This search looks among 12 crystals that contain barium for one whose density of states near the Fermi level is 0.28 states/eV per atom within 0.03 states/eV per atom, calculating candidates one by one with PBEsol in GPAW.

The mean nearest-neighbour distance of each candidate is known from earlier calculations and is listed in the following table.

| candidate | mean nearest-neighbour distance (Å) |
|---|---|
| Ba3NaN (P6_3/mmc) | 2.999 |
| Ba4Sr (I4/m) | 4.185 |
| BaSn2P2 (I4/mmm) | 2.892 |
| BaAl2Ga2 (Imm2) | 2.802 |
| BaPt2B2 (I4/mmm) | 2.409 |
| Ba2CoMoO6 (Fm-3m) | 2.127 |
| BaNbO3 (cubic perovskite) | 2.206 |
| BaMnAu2 (P4/mmm) | 2.941 |
| BaZrIn6 (P4/mmm) | 3.184 |
| BaTaO3 (cubic perovskite) | 2.209 |
| BaSiBH (P3m1) | 1.790 |
| BaAlPt (P-6m2) | 2.830 |

Earlier results for crystals that contain barium show that those with a larger mean nearest-neighbour distance mostly have a higher density of states near the Fermi level, and this guided the choice of candidates.

The first calculation, for BaTaO3, yields 0.23 states/eV per atom. Since the result lies below the target, we turn to a crystal with a larger mean nearest-neighbour distance, namely BaPt2B2 (2.409 Å), which yields 0.28 states/eV per atom. The search thus ends with this crystal as the one that was sought.